Using VASP 6.6.1 and AM05, the degree of spin polarisation near the Fermi level of 10 crystals that contain palladium is calculated one candidate at a time until a value of 38.9 % within 2.0 % is found. The table below lists the volume per atom of each candidate, taken from earlier calculations.

| candidate | volume per atom (Å³) |
|---|---|
| CoPd (CsCl type) | 12.8 |
| CoNi2Pd (F-43m) | 11.7 |
| MnFe2PdPt2 (P4/mmm) | 13.6 |
| Co5Pd (P-6m2) | 11.2 |
| FeCo2Pd3 (Pmm2) | 12.8 |
| CoPdGe (P4/nmm) | 13.2 |
| FeCo3Ni3Pd (P4mm) | 11.0 |
| CoPd (P4/mmm) | 12.6 |
| MnPd (P4/mmm) | 14.4 |
| FePd (P4/mmm) | 13.1 |

The choice is guided by earlier results for crystals that contain palladium, in which a larger volume per atom mostly came with a lower degree of spin polarisation near the Fermi level.

1. The degree of spin polarisation near the Fermi level of CoPd (P4/mmm), taken first, comes out as 76.7 %.
2. As the last value lies above the target, MnPd, with a larger volume per atom of 14.4 Å³, follows. It yields 39.2 %.

This result is close enough to 38.9 %, and the crystal is taken as the one sought. In total, two runs were made.